Among 8 crystals of space group Pnma, the search looks for a formation energy of −0.5306 eV/atom, within 0.0400 eV/atom. Each candidate receives its own calculation with PET-OMAD-S in UPET.

Earlier calculations give the mean nearest-neighbour distance of each candidate, as the following table lists.

\begin{tabular}{lr}
\hline
candidate & mean nearest-neighbour distance (Å) \\
\hline
MgAgN & 2.23 \\
CuBiS2 & 2.35 \\
NbIrSi & 2.49 \\
HfWSi & 2.57 \\
Sc2PbSe4 & 2.73 \\
LaSi & 2.80 \\
RuSi & 2.43 \\
LuScS3 & 2.55 \\
\hline
\end{tabular}

The search relies on a trend from earlier results for crystals of space group Pnma: where the mean nearest-neighbour distance is larger, the formation energy is mostly lower.

The first candidate is Sc2PbSe4. Its formation energy is −1.3728 eV/atom. Since the value lies below the target, the search picks RuSi, whose mean nearest-neighbour distance of 2.43 Å is smaller. It gives −0.6531 eV/atom. A linear estimate from the last two results places the target near a mean nearest-neighbour distance of 2.38 Å. The closest candidate left is CuBiS2, at 2.35 Å, which yields −0.3309 eV/atom. The search ends without a match. The results so far and the rule that guides the search place the wanted crystal at a mean nearest-neighbour distance between 2.35 Å and 2.43 Å, but no untried candidate falls in that range. The closest result belongs to RuSi, at −0.6531 eV/atom.